Target longitudinal speed of sound: a search across crystals of space group P4/mmm that contain platinum

The aim of this search is a longitudinal speed of sound of 4.67 km/s within 0.03 km/s among 11 crystals of space group P4/mmm that contain platinum. The longitudinal speed of sound of each candidate was calculated individually with SevenNet-0 in SevenNet. Earlier calculations provide the volume per atom for each candidate, as listed in the following table.

| candidate | volume per atom (Å³) |
|---|---|
| MnCo6Pt | 11.61 |
| Mn5Ni4Pt | 13.04 |
| Co6PdPt | 12.11 |
| FeNiPt2 | 13.57 |
| NiPt | 13.38 |
| Al2CoPt | 13.12 |
| NbCo2Pt | 13.61 |
| NiPt2W | 14.53 |
| PdPt | 15.56 |
| FeHgPt2 | 16.19 |
| FePt | 14.05 |

Among crystals of space group P4/mmm that contain platinum, a larger volume per atom has mostly gone with a lower longitudinal speed of sound in earlier results, and I chose candidates accordingly. The longitudinal speed of sound of FeHgPt2, the first candidate, is 3.00 km/s. To raise the result, I turned to Co6PdPt, which has a smaller volume per atom of 12.11 Å³. Its result is 4.44 km/s. The value is below the target. Moving to a smaller volume per atom, I calculated MnCo6Pt, whose volume per atom is 11.61 Å³, and found 4.69 km/s. The search therefore ends here, with this crystal as the one sought.